The question is at which biaxial strain in the (001) plane the in-plane stress of CoCuTe3 (C2/m) reaches 1.0 GPa, within 0.2 GPa. I answered it with rev-vdW-DF2 calculations in VASP. Calculations can only be done at -2, -1, +1 and +2 %.

The first run, at -2 %, gives -2.5 GPa.

So far the value is too low. The next setting follows from the fact that more stretching needs more tensile stress, which points to -1 %. Its result is -1.2 GPa.

From the last two runs, a linear estimate lands at about +0.7 %. At +1 %, the closest setting available, the result is 1.1 GPa.

This is close enough to 1.0 GPa, and the search ends after three runs.